## Locating a prescribed volume per atom within crystals of three elements

Among 8 crystals of three elements, one with a volume per atom of 24.7 Å³, within 0.5 Å³, is wanted. Calculations with PBEsol+D3 in GPAW treat one candidate at a time. The table below lists the mean atomic masses of the candidates, which are already known.

| candidate | structure | mean atomic mass (u) |
|---|---|---|
| TiNCl | Pmmn | 32 |
| MgCdS2 | P4/mmm | 50 |
| BaTaO3 | cubic perovskite | 73 |
| GaInAs2 | P-4m2 | 84 |
| Zn2SeS | P-4m2 | 60 |
| BaTiO3 | P4mm | 47 |
| BiTeBr | P3m1 | 139 |
| ZrTiN2 | P4/mmm | 42 |

In earlier results for crystals of three elements, the mean atomic mass and the volume per atom mostly rise together, so a higher mean atomic mass points to a larger volume per atom. This rule informs the choice.

For ZrTiN2, the first candidate, the calculation yields 10.5 Å³.

Too low a result points to a crystal with a higher mean atomic mass. The choice is GaInAs2, with 84 u. It yields 25.0 Å³.

This value is close enough to the target of 24.7 Å³. The search among the crystals ends here.